We sought the strain along [100] under uniaxial stress at which Ta5NbN6 (Cm) had a density of 13.013 g/cm³, within 0.010 g/cm³, and answered the question with r2SCAN in the unnamed code. Only the settings 0, +1, +2 and +3 % were open to calculation.

The search began at 0 %, where the value came out at 13.151 g/cm³.

The value obtained so far was too high. Since stretching a crystal usually lowers its density, the next run used +2 %, which gave 13.020 g/cm³. This lay within the tolerance of the target, and the search ended there after two runs.